The task is to find the share of N replaced by C that puts the bulk modulus of ScN (rock salt) at 178.35 GPa, with a tolerance of 4.00 GPa. We calculate with MACE-MPA-0, using MACE 0.3.16. The available settings are 0, 25, 50, 75 and 100 %. There are no runs at any other setting.

The first calculation, at 0 %, yields 190.81 GPa. We started at one end of the settings and landed too high. So the search continues on the only side left, with 50 %, giving 163.59 GPa. Draw a straight line through the last two points: it hits the target near 23 %. We take 25 %, the closest setting, and get 170.54 GPa. 0 % and 25 % are neighbouring settings, and the target of 178.35 GPa lies between their results. Neither result is within the tolerance, so no setting qualifies. The closest is 25 %, at 170.54 GPa. A straight line between the two results reaches 178.35 GPa at about 15 %.